At which biaxial strain in the (0001) plane does the strain normal to the plane of ZrSi (NiAs type) reach 0.74 %, within 0.10 %? We answer this with PBEsol calculations in VASP. Runs can be performed at -1.6, -0.8, +0.8 and +1.6 %, but not at any intermediate setting.

At +0.8 %, the first result is -0.66 %. The result so far is too low. Since a crystal that is stretched in a plane usually gets thinner across it, we move to -1.6 %, which gives 1.44 %.

A straight line through the last two runs reaches the target at about -0.80 %. The nearest available setting, -0.8 %, gives 0.70 %. That result meets the target of 0.74 % within the tolerance, and we stop after three runs.